Uniaxial stress of Hf3VS8 (P2/m) as a function of strain along [010] under uniaxial stress

Calculations with PBE+D3(BJ) in GPAW were used to determine the strain along [010] under uniaxial stress at which the uniaxial stress of Hf3VS8 (P2/m) reaches −2.35 GPa, within 0.30 GPa. No settings other than -2, -1, +1 and +2 % were considered in the calculations.

The value obtained in the first run, at +2 %, is 2.37 GPa.

The next run used −1 %, which gave −1.39 GPa. This setting was chosen on the side indicated by physics, since more stretching needs more tensile stress and the preceding value was too high.

The target is estimated at about −1.8 % by a straight line through the two latest runs. The nearest setting that can be used is −2 %, and it gives −2.89 GPa.

Between the neighbouring settings −2 % and −1 % the result passes through the target −2.35 GPa, but neither setting gives a value within the tolerance. A straight line through the two results meets the target at about −1.6 %. The closer setting is −2 %, with −2.89 GPa.